Selecting crystals of three elements by their band gap

Calculations with PBE in Quantum ESPRESSO were used to find which of 9 crystals of three elements has a band gap of 4.6 eV, within 0.1 eV. We calculated one candidate at a time. Previous calculations give the formation energy of all candidates. They are summarised in the table that follows.

| candidate | structure | formation energy (eV/atom) |
|---|---|---|
| ScAlO3 | Pnma | −3.238 |
| ScB2N3 | C2/m | −1.115 |
| CdPbTe2 | R-3m | −0.340 |
| SbAsO5 | C2/c | −1.134 |
| K5AuSb2 | R-3m | −0.480 |
| CoNi2Si6 | Immm | −0.409 |
| CsPbF3 | cubic perovskite | −2.524 |
| ZrWO5 | I4mm | −2.555 |
| KTlI2 | P-3m1 | −1.172 |

Earlier results for crystals of three elements show that those with a higher formation energy mostly have a smaller band gap. This trend guides the choice of candidates.

We started with KTlI2, which gave 3.0 eV. With the result below the target, we turned to CsPbF3, whose formation energy of −2.524 eV/atom is lower. It yielded 3.0 eV. Since the value was below the target, we chose a crystal with a lower formation energy. The choice was ScAlO3, at −3.238 eV/atom, which gave 4.6 eV. The search ended with ScAlO3, which gave 4.6 eV and met the target of 4.6 eV.